# Matching the volume per atom of KVCuN2 (P-4m2) to a target through the strain along [110] under uniaxial stress

We searched for the strain along [110] under uniaxial stress that brings the volume per atom of KVCuN2 (P-4m2) to 15.36 Å³ within 0.02 Å³, using SevenNet-0 in SevenNet. No setting other than -2, -1, 0, +1 and +2 % can be run.

Starting at 0 %, we obtain 15.25 Å³.

Because stretching a crystal usually gives it more volume, a result that is too low points to +1 %. That run gives 15.35 Å³. The target, 15.36 Å³, is met within tolerance, and the search ends.